### On the biaxial strain in the (001) plane required for a given band gap of AlGaO3 (Cm)

For AlGaO3 (Cm), the biaxial strain in the (001) plane is sought at which the band gap comes to 3.120 eV, within 0.010 eV. Each run is a calculation with PBEsol in Quantum ESPRESSO. The set of settings at which calculations were possible is limited to -1.5, -0.75, 0, +0.75 and +1.5 %.

At -1.5 %, the initial run yields 3.243 eV.

A value that is too high at an extreme setting leaves only one direction open. Accordingly, 0 % was examined next, and it gave 3.127 eV.

This value meets the target of 3.120 eV within the tolerance, so no further runs are required.